Selecting from crystals that contain aluminium by minimum direct gap

This entry records a search among 14 crystals that contain aluminium for one with a minimum direct gap of 5.9 eV, within 0.2 eV. Candidates are calculated one after another with HSE06, using VASP. The crystal structures were relaxed beforehand with PBEsol. Known values of mean atomic mass for the candidates are as follows.

| candidate | structure | mean atomic mass (u) |
|---|---|---|
| Al2AsP | P-4m2 | 40.0 |
| YSc2AlN4 | Cm | 32.7 |
| Al5GaN6 | R3 | 24.1 |
| Al3In2As4P | Imm2 | 64.1 |
| Al3InN4 | Pm-3m | 31.5 |
| Al4Ga2P5N | P3m1 | 34.7 |
| AlAuO2 | P6_3/mmc | 64.0 |
| Al2Ga3As2P3 | Imm2 | 50.6 |
| ZnAl2O4 | spinel | 26.2 |
| TaAlO4 | P-4m2 | 45.3 |
| AlPO4 | I-4 | 20.3 |
| Y2ScAlN4 | C2/m | 38.2 |
| Sc2Al2GaSb5 | Imm2 | 82.2 |
| YbYAl2O6 | P-3m1 | 41.2 |

Earlier results for crystals that contain aluminium show that those with a higher mean atomic mass mostly have a smaller minimum direct gap, which guides the choice of candidate. Starting with Y2ScAlN4, the result is 2.3 eV. The value is below the target. The next candidate has a lower mean atomic mass: AlPO4, at 20.3 u, which gives 7.6 eV. The last two results, joined by a straight line, reach the target at a mean atomic mass of approximately 26.0 u. The next candidate is therefore ZnAl2O4 (26.2 u), giving 5.9 eV. That matches the target of 5.9 eV, and the search stops after three runs.